## Finding the strain along [001] under uniaxial stress that gives SnO2 (I4_1/amd) a chosen band gap

We look for the strain along [001] under uniaxial stress that brings the band gap of SnO2 (I4_1/amd) to 1.540 eV within 0.006 eV, using LDA (VWN) in FLEUR MaX-R8.1. The calculations start from structures already relaxed with LDA. The set of possible settings consists of 0, +1, +2 and +3 % and nothing in between.

We begin with 0 %. The result is 1.661 eV. The run at the extreme setting returns a value above the target. This leaves settings on one side only, and the next candidate there is +1 %. It yields 1.626 eV. The last two runs, joined by a straight line, reach the target near +3.5 %. The run at +3 %, the nearest setting, returns 1.540 eV. That is close enough to the target 1.540 eV, and the search ends. It takes three runs in total.